The question is at what thickness of a film with (10-10) faces the electron affinity of InAs (wurtzite) reaches 3.6 eV, to within 0.1 eV. It is answered by calculations with r2SCAN in VASP. The set-up allows 3.7, 7.4, 11.2 and 14.9 Å only, so any answer has to come from one of these.

At 7.4 Å the calculation returns 4.0 eV. That is too high, and one run does not show which way to go, so a second run is made at 3.7 Å. It gives 3.6 eV. That meets the target: 3.7 Å, with 3.6 eV, after two runs in all.